We look for the biaxial strain in the (0001) plane that brings the volume per atom of ZrHf4Ta5Si6 (P3) to 17.880 Å³ (tolerance 0.050 Å³), using PBEsol in VASP. Runs are possible only at 0, +1.2, +2.4 and +3.6 %.

At +1.2 %, the first result is 17.219 Å³. The value so far is too low. Since stretching a crystal usually gives it more volume, the next run uses +3.6 %. It gives 17.883 Å³. The result is close enough to the target of 17.880 Å³. The search stops here.